HfC (rock salt): adjusting the biaxial strain in the (110) plane to obtain a set maximum zone-centre phonon frequency without LO shift

The aim of this part was to find the biaxial strain in the (110) plane at which the maximum zone-centre phonon frequency without LO shift of HfC (rock salt) reached 477 cm⁻¹, within 6 cm⁻¹. To answer this, calculations were run with MACE-MPA-0 in MACE. Because runs were possible at -3, -1.5, 0, +1.5 and +3 % only, the search was restricted to this set of settings.

A first run was made at 0 %. It gave 387 cm⁻¹.

The value was below the target. Since one run could not show the direction, a second run was made at +3 %, which gave 354 cm⁻¹.

The last step had gone the wrong way, so the next run was made at -3 %, on the other side. It gave 477 cm⁻¹.

This was within the tolerance of the target, so the search ended.